## Dependence of the density of VMoC2 (P4/mmm) on biaxial strain in the (110) plane

We sought the biaxial strain in the (110) plane at which the density of VMoC2 (P4/mmm) reaches 7.17 g/cm³, within 0.02 g/cm³, using PBE calculations in CP2K. Runs can be performed at 0, +0.75, +1.5 and +2.25 %, and at no other setting.

The starting point was 0 %, which gave 7.22 g/cm³.

So far the result is too high. It is known that stretching a crystal usually lowers its density. The search therefore moves to +0.75 %. There the value is 7.14 g/cm³.

No available setting meets the tolerance. The results for 0 % and +0.75 %, two adjacent settings, lie on either side of 7.17 g/cm³. The better of these is +0.75 %, giving 7.14 g/cm³. Interpolating linearly between them, the target would be reached at about +0.47 %.